For CsPbBr3 (cubic perovskite), the question is which pressure yields a volume per atom of 37.7 Å³ within 0.3 Å³. Calculations with PBEsol, carried out in Quantum ESPRESSO 7.5, provide the answer. It should be kept in mind that the calculations were restricted to 0, 1.5, 3 and 4.5 GPa.

The search opens with a run at 4.5 GPa, which gives 34.8 Å³.
The current value is too low, and the physics offers a clear guide here: pressure lowers the volume per atom. Following this, the search turns to 1.5 GPa, where the value is 37.9 Å³.
This meets the target of 37.7 Å³ within the tolerance, which concludes the search after two runs.